Volume per atom of In3Sb2As (Imm2) as a function of pressure

This part of the data set records a search for the pressure that brings the volume per atom of In3Sb2As (Imm2) to 31.182 Å³, to within 0.100 Å³, using calculations with PBEsol in VASP 6.6.1. Calculations in this data set can be run only at 0, 1, 2 and 4 GPa, and no intermediate settings are available.

The initial run is made at 0 GPa and gives 32.414 Å³. The result up to here was too high. Given that pressure lowers the volume per atom, the appropriate next setting was 2 GPa, and it gave 31.168 Å³. With this the search was complete, since the result is within the tolerance. If the runs are interpolated, exactly 31.182 Å³ is expected at about 1.98 GPa.